At which strain along [100] under uniaxial stress does the mean nearest-neighbour distance of ZnCdSnO4 (Imma) come to 2.0534 Å? The answer is found by calculations with PBEsol in VASP. A deviation of up to 0.0007 Å is accepted. Only the settings -4.5, -3, -1.5 and 0 % are available for runs.

The first run is at 0 %. It gives 2.0548 Å. The value so far is too high. Since stretching a crystal usually moves its atoms apart, the next setting is taken from the side this points to. That setting is -3 %. It gives 2.0479 Å. The target lies between the results at -3 % and 0 %. The next run is at -1.5 %, between these two settings. It gives 2.0511 Å. The search ends without a match. The settings -1.5 % and 0 % are adjacent, and their results bracket the target of 2.0534 Å. Neither is close enough. The nearest result is 2.0548 Å, from 0 %. Interpolating linearly between them gives about -0.6 %.